At which thickness of a film with (101) faces does BeO (P4_2/mnm) have a mean nearest-neighbour distance of 1.54 Å, within 0.01 Å? To find out, we run r2SCAN calculations in the unnamed code at several settings. Calculations are available only at 4.6, 7, 9.3 and 11.6 Å, so the answer has to be chosen from among these settings.

The search opens with a run at 4.6 Å, which gives 1.52 Å.
We started at one end of the available settings, and the value there is too low. Only the settings on the opposite side can help, so the next run uses 9.3 Å and yields 1.56 Å.
With the target between the values at 4.6 Å and 9.3 Å, a run at 7 Å in between is the natural next step. It yields 1.54 Å.
With this result inside the tolerance, the search is finished.